We searched 13 crystals of two elements for one with a density of 17.183 g/cm³, to within 0.400 g/cm³. Candidates were calculated one after the other with WC in GPAW. The table below lists the mean atomic mass of each candidate, which is already known.

| candidate | mean atomic mass (u) |
|---|---|
| Cu3Pt (Cu3Au type) | 96 |
| SiC (P3m1) | 20 |
| VZn3 (Cu3Au type) | 62 |
| Pd3Sn (Fm-3m) | 109 |
| Hg2O (Pn-3m) | 139 |
| Au3Pd (Cu3Au type) | 174 |
| SnS2 (Fd-3m) | 61 |
| GeC (zinc blende) | 42 |
| Al2Mo (I4/mmm) | 50 |
| ZnNi (P4/mmm) | 62 |
| SiS2 (rutile) | 31 |
| CoGe (CsCl type) | 66 |
| AlCo (P2_13) | 43 |

The choice is guided by earlier results for crystals of two elements: those with a higher mean atomic mass mostly also have a higher density.

A first calculation for SnS2 gives 4.379 g/cm³.

The value lies below the target. A crystal with a higher mean atomic mass is therefore next: Hg2O, whose mean atomic mass is 139 u. It gives 10.181 g/cm³.

The result falls short of the target, which points to a crystal with a higher mean atomic mass. For Au3Pd, with 174 u, the value is 17.344 g/cm³.

With this result, the crystal is identified after three runs.